The task is to find, among 15 crystals that contain niobium, the one with a density of states near the Fermi level of 1.40 states/eV per atom within 0.04 states/eV per atom. Calculations with mBEEF in VASP treat the candidates one by one. For each candidate, the mean nearest-neighbour distance is already known from earlier calculations:

| candidate | structure | mean nearest-neighbour distance (Å) |
|---|---|---|
| TaNb | Cmmm | 2.828 |
| Zr2TiNbN2 | Amm2 | 2.141 |
| Ti3NbMo4 | P4/mmm | 2.729 |
| NbMo3 | Immm | 2.725 |
| Nb2C | Pnnm | 2.157 |
| NbW | Cmmm | 2.762 |
| NbRuMo2 | F-43m | 2.714 |
| NbVMo2 | P4/mmm | 2.707 |
| TiNbAlC | P-3m1 | 2.317 |
| Zr2NbSi2 | P4/mbm | 2.576 |
| TiNbN2 | P4/mmm | 2.149 |
| TaNbW2 | Heusler | 2.763 |
| Nb6AlPb | Pm-3 | 2.613 |
| TiNbMo2 | F-43m | 2.744 |
| TiNbSi | P-62m | 2.567 |

Earlier results for crystals that contain niobium show that those with a larger mean nearest-neighbour distance mostly have a higher density of states near the Fermi level. This guides the choice of candidates. A calculation for Nb2C, the first candidate, gives a density of states near the Fermi level of 0.42 states/eV per atom. Since the value lies below the target, the search picks TaNb, whose mean nearest-neighbour distance of 2.828 Å is larger. It gives 1.39 states/eV per atom. This crystal meets the target of 1.40 states/eV per atom, so no further candidate follows.